This search looks for the biaxial strain in the (001) plane that gives BaSrHf2O6 (P4/mmm) a volume per atom of 14.62 Å³, allowing 0.03 Å³. All runs are done in UPET 0.3.1 with PET-MAD-S 1.6. The settings at which a run can be performed are -0.8, 0, +0.8 and +1.6 %, and no intermediate values are available.

Run 1 is made at +0.8 %. Result: 14.42 Å³.

With the result too low, the search turns to the side indicated by physics: stretching a crystal usually gives it more volume. Accordingly, +1.6 % is run next and returns 14.61 Å³.

This is within the tolerance of the target, and the search stops after two runs.